At what pressure does the minimum direct gap of Mg2SiGeN4 (Pc) reach 3.83 eV, to within 0.02 eV? We answer this with PBEsol calculations in VASP. Calculations are available only at 0, 2.5, 5 and 10 GPa, so the answer has to be one of these settings.

A first calculation at 10 GPa yields 4.02 eV. Starting from the end of the range gave a value that was too high. That leaves settings on one side only. With 2.5 GPa the result is 3.74 eV.

Drawing a straight line through the last two results, we expect the target near 4.9 GPa. We therefore run at 5 GPa, the closest available setting, and obtain 3.83 eV. This lies within the tolerance, so 3.83 eV counts as reached after three runs in total.